## Mean nearest-neighbour distance screening of crystals that contain silicon against a target value

Using GPAW 26.7.0 with r2SCAN, the mean nearest-neighbour distance is calculated for candidates from 11 crystals that contain silicon, one at a time, until one reaches 2.393 Å within 0.030 Å. Each candidate's mean atomic mass is known beforehand and is given in the table below.

```
candidate   structure  mean atomic mass (u)
TaSi2            Fddd                  79.0
RuMo2Si6        P-3m1                  51.3
HfSi5C6          P3m1                  32.6
ZrTa3Si3Ge         Pm                  98.9
Si4GeSnC4        P3m1                  35.2
Cu2Si          P4/nmm                  51.7
Mo2SiGe3           Pm                  73.0
VCr5Si2         P-4m2                  45.9
HfVSi          P4/nmm                  85.8
HfTa2SiC4        P3m1                  77.1
Zr3Ta2Si3    P6_3/mcm                  90.0
```

Earlier results for crystals that contain silicon show that those with a higher mean atomic mass mostly have a larger mean nearest-neighbour distance, and this guides the choice of candidates.

HfSi5C6 is taken first, and its mean nearest-neighbour distance is 1.914 Å. With the value below the target, a candidate with a higher mean atomic mass is needed, and Mo2SiGe3 (73.0 u) gives 2.567 Å. Since the result is above the target, Cu2Si is chosen next for its lower mean atomic mass of 51.7 u. Its result is 2.379 Å. This meets the target of 2.393 Å to within tolerance, and the search among the crystals ends.